The question was at which pressure the lattice parameter a of NbReTe2S2 (P-6m2) reached 3.3254 Å, within 0.0030 Å. We answered it with PBE+D3(BJ) calculations in VASP. The available settings were 0, 1, 2, 3 and 4 GPa. No others could be used.

We started at 4 GPa. The result was 3.3129 Å. We had a value that was too low. The physics was clear: pressure usually shortens the lattice parameters. So 3 GPa came next. Its result was 3.3267 Å. That met the tolerance. The search was over after two runs.